Which of the 8 films that contain silicon has an ionisation energy of 5.215 eV, to within 0.100 eV? Calculations with PBEsol+D3 in SIESTA 5.4.2 answer this, taking one candidate at a time. Structures: relaxed with PBEsol prior to these calculations. Earlier calculations give the following values of band gap for the candidates.

| candidate | crystal structure | film | band gap (eV) |
|---|---|---|---|
| Be3Si3SbP5(11-20) | – | 11 Å, Sb at the surface | 0.21 |
| Be3Si3AsP5(11-20) | – | 11 Å, As at the surface | 0.16 |
| SiGeO4(001) | P2_1/c | 4.7 Å | 4.22 |
| SiC(110) | zinc blende | 4.6 Å, H-capped | 2.58 |
| Si2GeN4(001) | P2_1/m | 13.6 Å | 3.10 |
| Si3N4(0001) | P6_3/m | 5.8 Å | 2.24 |
| MgSiN2(100) | Pna2_1 | 13.2 Å | 2.31 |
| SiO2(0001) | P3_221 | 10.9 Å | 3.82 |

Rule from earlier results, limited to films that contain silicon: a larger band gap mostly goes with a higher ionisation energy. This rule guides the choice. MgSiN2(100) is calculated first. Its ionisation energy is 4.683 eV. Too low. Next: Si2GeN4(001), with a larger band gap (3.10 eV). Result: 7.154 eV. From a straight line through the two latest results, the band gap sought is about 2.48 eV, so SiC(110), whose band gap of 2.58 eV is nearest among those remaining, is calculated next. It gives 5.260 eV. This crystal is the one sought, and the search ends after three runs.